### Finding the share of Br replaced by Cl that gives SrHBr (P4/nmm) a chosen electronic permittivity

Using PBE in VASP, we look for the share of Br replaced by Cl at which the electronic permittivity of SrHBr (P4/nmm) equals 3.59 to within 0.02. The choice is limited to 0, 25, 50, 75 and 100 %. Runs at other settings are not possible.

Our starting point is 0 %, which gives 3.87. Because the first run already sat at the end of the range and came out too high, every remaining setting lies on one side of it. We therefore continued with 50 % and obtained 3.66.

From the last two runs, a linear estimate gives about 67 %. At 75 %, the nearest available setting, the result is 3.60. At 75 % we obtain 3.60, close enough to 3.59. That ends the search after three runs.